# Finding the pressure that gives Pt9Re (P-6m2) the wanted volume per atom

The question here is which pressure gives Pt9Re (P-6m2) a volume per atom of 15.02 Å³, within 0.03 Å³, and we settled it with PET-OMAD-S calculations in UPET 0.3.1. The available runs are restricted to 0, 3, 6 and 12 GPa, and intermediate settings were not computed.

The first run, at 12 GPa, gives 14.42 Å³.

So far the result is too low. Because pressure lowers the volume per atom, the search continued with 3 GPa and obtained 14.85 Å³.

A straight line through the last two runs reaches the target at about -0.6 GPa. The nearest available setting is 0 GPa, which gives 15.02 Å³.

This lies within the tolerance around the target of 15.02 Å³, so the search ends after three runs.